The density of Hg3PbTe3Se (P4/mmm) is to be brought to 10.24 g/cm³, within 0.04 g/cm³. The required pressure is found by runs with PBEsol, done in Quantum ESPRESSO 7.5. Available settings: 0, 1.5, 3, 4.5 and 6 GPa. No other settings can be run.

The first run is made at 0 GPa. It gives 9.56 g/cm³.
3 GPa is chosen next. The reason is that the current value is too low and pressure raises the density. The run at 3 GPa gives 10.04 g/cm³.
A straight line through the last two runs reaches the target at about 4.3 GPa. The nearest available setting is 4.5 GPa. It gives 10.25 g/cm³.
With this, the tolerance is met after three runs. No further runs are made.